## Data for crystals of space group P3m1: locating a given minimum direct gap

Which of 10 crystals of space group P3m1 has a minimum direct gap of 2.2 eV, within 0.1 eV? To answer this, the minimum direct gap is calculated for one candidate at a time with PBEsol in PySCF. The geometries were taken from an earlier relaxation with LDA.

The mean atomic mass of each candidate is already known and is listed below.

\begin{tabular}{lr}
\hline
candidate & mean atomic mass (u) \\
\hline
Zn5HgTe6 & 107.8 \\
Zn5HgS6 & 60.0 \\
ScInN2 & 46.9 \\
Cd2TeSe & 107.8 \\
Zn5HgSe6 & 83.4 \\
GaInN2 & 53.1 \\
GaAl3N4 & 25.8 \\
YInN2 & 57.9 \\
LuInN2 & 79.5 \\
InAlN2 & 42.5 \\
\hline
\end{tabular}

The choice is guided by earlier results for crystals of space group P3m1: within that group, those with a higher mean atomic mass mostly show a smaller minimum direct gap.

1. First, YInN2 is calculated, giving a minimum direct gap of 0.7 eV.
2. The result is below the target, which points to a crystal with a lower mean atomic mass. InAlN2, whose mean atomic mass is 42.5 u, gives 1.0 eV.
3. The value is too low. A crystal with a lower mean atomic mass is taken next, GaAl3N4 (25.8 u), and gives 3.5 eV.

Summary of the unsuccessful search: according to the rule used and the results to date, the required mean atomic mass lies between 25.8 u and 42.5 u. No candidate left untried falls in that range. Closest value: 1.0 eV, obtained for InAlN2.